The target is a maximum zone-centre phonon frequency without LO shift of 384.7 cm⁻¹ for LaFeSi (P4/nmm), within 0.5 cm⁻¹, and the variable to adjust is the strain along [001] under uniaxial stress. Each run was a calculation with PBEsol in VASP 6.6.1. For this part of the report, the only settings that could be modelled were -4.5, -3, -1.5 and 0 %.

The search began with a run at 0 %, giving 390.8 cm⁻¹.

The first run used the setting at one end of the available range, and the value it gave was too high. This meant that only the settings on one side of it were left to try, so the next run used -3 %, which gave 384.8 cm⁻¹.

Since this is within the tolerance, the search stopped at this point, having taken two runs.